Here, 9 crystals of space group Cm are candidates for a mean nearest-neighbour distance of 2.5363 Å, with a tolerance of 0.0400 Å. Their mean nearest-neighbour distances are calculated singly with SevenNet-0+D3(BJ), run in SevenNet 0.13.0, until one fits. The mean atomic mass is already known for each candidate and is listed in the following table.

| candidate | mean atomic mass (u) |
|---|---|
| Hf3SeS5 | 86.08 |
| Sc2SiGeO7 | 27.51 |
| ZnBe5O6 | 17.20 |
| ZrHf2Se4S2 | 92.02 |
| AlB5AsN5 | 18.83 |
| Y2SiGeO7 | 35.50 |
| In2Cd3GeO8 | 54.82 |
| ScAlIn2O6 | 39.76 |
| La2SiGeO7 | 44.59 |

The choice of candidates is guided by a trend seen in earlier results for crystals of space group Cm, in which a higher mean atomic mass is mostly accompanied by a larger mean nearest-neighbour distance. Beginning with ZrHf2Se4S2, the mean nearest-neighbour distance is found to be 2.5926 Å. With the value above the target, Hf3SeS5 is chosen for its lower mean atomic mass of 86.08 u. Its result is 2.5355 Å. With this value close to 2.5363 Å, the search has found its crystal after two runs.